Matching a chosen volume per atom among crystals that contain titanium: a worked exercise

There are 9 candidates, all of them crystals that contain titanium. We want one with a volume per atom of 12.3 Å³, accurate to 0.4 Å³. The calculations use PBE, run in VASP.

Each candidate's mean atomic mass is given below. These values are known before the search begins.

| candidate | structure | mean atomic mass (u) |
|---|---|---|
| TiVPb3 | Cmce | 144.1 |
| LaTiPt2 | Heusler | 144.2 |
| TiCu2W | P4mm | 89.7 |
| BaTiSnPbO6 | Imm2 | 60.7 |
| Zr2HfTiS8 | C222 | 55.4 |
| TiMo | R-3m | 71.9 |
| Li3Ti3Co6Pd | P6_3/mmc | 48.0 |
| Ti2MnMo | P2/m | 61.7 |
| HfTi2SiO8 | C2/m | 35.9 |

We can use a trend found in earlier results for crystals that contain titanium. In these crystals, the volume per atom is mostly larger where the mean atomic mass is higher. That guides our choice.

Step 1: calculate HfTi2SiO8. The result is 10.4 Å³. The last result lies below the target. We pick Zr2HfTiS8, since its mean atomic mass of 55.4 u is higher. Its result is 23.3 Å³. A straight line through the last two results puts the target at a mean atomic mass of about 38.8 u. Of the remaining crystals, Li3Ti3Co6Pd comes nearest, with 48.0 u. It gives 13.1 Å³. The results so far, together with the rule that guided the search, place the wanted crystal at a mean atomic mass between 35.9 u and 48.0 u. None of the untried candidates has a mean atomic mass in that range. The closest result was that of Li3Ti3Co6Pd, at 13.1 Å³. The search therefore ends here without a match.